We searched 12 crystals of space group I4/mmm for one with a mean nearest-neighbour distance of 2.38 Å, within 0.03 Å, calculating the mean nearest-neighbour distance of each candidate in turn with r2SCAN+rVV10 in the unnamed plane-wave code.

The following table lists the mean atomic mass, already known for each candidate.

```
candidate      mean atomic mass (u)
Sr2Ti2Bi2OF2                  82.55
Ti2CS2                        34.37
Sr2Ti2P2OF2                   42.99
MnCo5Ni2                      58.37
Sr2Ti2As2OF2                  52.76
MnCo5Pd2                      70.31
Sr2CaCu2Sb2O8                 47.59
Sc2GaC2                       36.73
Zr2CS2                        51.72
PdBi2                        174.79
Sr2Ti2Sb2OF2                  63.17
Pb3TeS2                      135.55
```

We used a trend seen in earlier results for crystals of space group I4/mmm: a higher mean atomic mass mostly went with a larger mean nearest-neighbour distance.

Sr2Ti2Bi2OF2 was taken first, and its mean nearest-neighbour distance came out at 2.43 Å. Since the value was too high, the next candidate had a lower mean atomic mass. This was MnCo5Pd2, with a mean atomic mass of 70.31 u, and it gave 2.59 Å. Against expectation from the rule of thumb, the value for MnCo5Pd2 moved away from the target, so other factors besides mean atomic mass played a part. The search was continued. Because the last result was too high, Sc2GaC2, with a lower mean atomic mass of 36.73 u, was calculated next and gave 2.04 Å. From the last two results, a linear estimate pointed to a mean atomic mass of about 57.49 u. Among the remaining candidates, MnCo5Ni2 was closest, with 58.37 u, and its result was 2.49 Å. A straight line through the last two results put the target at a mean atomic mass of about 53.08 u. Of the candidates left, Sr2Ti2As2OF2 came nearest, at 52.76 u, and it gave 2.36 Å. This crystal met the requirement, and no further candidates were checked.